# Setting the density of states near the Fermi level of YCoIrSi2 (I-4m2) by variation of thickness of a film with (100) faces

For YCoIrSi2 (I-4m2), the thickness of a film with (100) faces was sought at which the density of states near the Fermi level equalled 0.788 states/eV per atom to within 0.006 states/eV per atom. The density of states near the Fermi level was calculated with PBE using GPAW 26.7.0. Runs were possible only at the following settings: 4, 6, 7.9 and 9.9 Å.

At 6 Å, the initial calculation yielded 0.722 states/eV per atom. The value was below the target. To establish the direction of change, a second run was made at 7.9 Å, and it gave 0.688 states/eV per atom. Reversing the direction, the next run was made at 4 Å, where the value was 0.787 states/eV per atom. The value was within the tolerance, so the search concluded after three runs.

The table below lists each of these runs in the order in which it was performed.

| thickness (Å) | DOS within 0.2 eV of the Fermi level (states/eV per atom) |
|---|---|
| 6 | 0.722 |
| 7.9 | 0.688 |
| 4 | 0.787 |